This search looks for the biaxial strain in the (010) plane at which the band gap of Si3Ge3N8 (C2) equals 2.70 eV, to within 0.03 eV. All runs are done with PBE in Quantum ESPRESSO. The search is limited to the settings -2.4, -1.2, 0, +1.2 and +2.4 %, since runs are possible there and nowhere else.

The search starts at 0 %. The result is 2.76 eV. The result is too high, but a single run does not show the direction. The next run, at +2.4 %, gives 2.48 eV. Between 0 % and +2.4 % the value passes the target. A run at +1.2 % in that range gives 2.63 eV. The target of 2.70 eV lies between the results for 0 % and +1.2 %, which are neighbouring settings. Neither result is within the tolerance. The closer one is 0 %, with 2.76 eV. A straight line between the two results reaches the target at about +0.6 %.